Which strain along [111] under uniaxial stress gives AlB3P4 (P-43m) the wanted minimum direct gap

The question was at which strain along [111] under uniaxial stress the minimum direct gap of AlB3P4 (P-43m) reached 0.76 eV, within 0.02 eV. We answered it with LDA calculations in ABINIT. The answer had to come from runs at 0, +1.5, +3 and +4.5 %. Those were the only settings allowed.

The search began at 0 %, which gave 0.87 eV. The first run had used the setting at one end of the range. Its result was too high. Only settings on one side were left. The next was +1.5 %. It gave 0.75 eV. This was within the tolerance. The search stopped. By interpolation, exactly 0.76 eV corresponded to about +1.38 %.